The question is which of 11 crystals that contain antimony has a band gap of 2.511 eV, within 0.070 eV. I calculate the band gap for one candidate at a time with PBE+D3 in VASP. Before these calculations, I had relaxed the crystal structures with PBE+D3(BJ). The table lists the known mean atomic mass of each candidate.

```
candidate    structure  mean atomic mass (u)
Sb2As2Te5Se         Pm                   111
BiSb3S4Br4          Pm                    85
Al2BiSb           P4mm                    96
Sb2O3           P2_1/c                    58
BiSbTe2Se          R3m                   133
AlInBiSb          Pmm2                   118
Sb2Se3            Pnma                    96
BiSbTe3           C2/m                   143
Bi3SbS4Br4          Pm                   100
Sb2Te3            R-3m                   125
MgSbSe3            R-3                    77
```

Earlier results for crystals that contain antimony show that those with a higher mean atomic mass mostly have a smaller band gap. I use this to guide the choice of the next candidate.

For the first candidate, Al2BiSb, the result is 0.000 eV.

With the result below the target, I go to a lower mean atomic mass and calculate Sb2O3 (58 u). It gives 2.532 eV.

With this crystal the target is met, and I end the search after two runs.